At which pressure does the lattice parameter b of NaLuTi2O6 (Amm2) reach 5.3825 Å, within 0.0040 Å? PBE calculations in the unnamed code are used to find out. Runs are restricted to 0, 2.5, 5 and 7.5 GPa, with no intermediate settings possible.

At 0 GPa, the first calculation yields 5.4447 Å. The search moves to 5 GPa, because the value is too high and pressure usually shortens the lattice parameters. The result there is 5.3850 Å. This is within the tolerance, so the search ends after two runs.